This entry searches for the pressure at which Co4PdPt3 (Pmmm) has a maximum atomic spin moment of 1.673 μB, within 0.005 μB. All runs use LDA in FLEUR MaX-R8.1. Geometries were not relaxed here. They were taken from a relaxation with PBEsol. Runs are available only at 0, 4, 8, 12 and 16 GPa.

The first run is at 0 GPa. It gives 1.768 μB.

First run: extreme setting, value too high. Remaining settings lie on one side. Run at 4 GPa gives 1.742 μB.

By a straight line through the last two results, the target lies near 14.6 GPa. So the next run is at 16 GPa. It gives 1.670 μB.

This is within the tolerance. The search ends.